## On the thickness of a film with (11-20) faces required for a given ionisation energy of GaIn2As3 (P3m1)

The aim is to find the thickness of a film with (11-20) faces at which the ionisation energy of GaIn2As3 (P3m1) equals 5.108 eV, within a tolerance of 0.010 eV. The calculations use LDA in SIESTA 5.4.2. These calculations start from structures that had already been relaxed with PBE. The set of settings at which calculations were possible is limited to 4.3, 6.4, 8.5 and 10.7 Å.

Calculated at 4.3 Å, the value is 5.354 eV. A value that is too high at an extreme setting leaves only one direction open. Accordingly, 6.4 Å was examined next, and it gave 5.141 eV. The direction was correct but the step too small. A further run at 8.5 Å yields 5.107 eV. The target is thus reached within the tolerance, and the search ends here.